**Selecting one of the crystals of space group Fm-3m by its maximum zone-centre phonon frequency without LO shift**

The search covers 9 crystals of space group Fm-3m. Target: a maximum zone-centre phonon frequency without LO shift of 317.19 cm⁻¹, within 6.00 cm⁻¹. Each run is one PET-OMAD-S calculation in UPET for one candidate.

The table lists the mean nearest-neighbour distance for each candidate. These values come from earlier calculations.

```
candidate  mean nearest-neighbour distance (Å)
Ba2YBiO6                                  2.29
ScPb2SbS6                                 2.64
ScPb2PS6                                  2.45
ScPb2BiS6                                 2.67
K2TlBiCl6                                 2.97
Ba2LaSbS6                                 2.71
Li3Bi                                     2.88
Sr6SnO8                                   2.34
ScPb2AsS6                                 2.56
```

Earlier results for crystals of space group Fm-3m give a useful rule. A larger mean nearest-neighbour distance mostly comes with a lower maximum zone-centre phonon frequency without LO shift. So the mean nearest-neighbour distance guides the choice.

The search begins with Ba2YBiO6, which gives 694.70 cm⁻¹.

Above the target. Next candidate: K2TlBiCl6, with a larger mean nearest-neighbour distance of 2.97 Å. Result: 262.54 cm⁻¹.

A straight line through the last two results puts the target at a mean nearest-neighbour distance of about 2.88 Å. Of the remaining candidates, Li3Bi comes nearest (2.88 Å). It gives 321.11 cm⁻¹.

This is the crystal we wanted. It took three runs.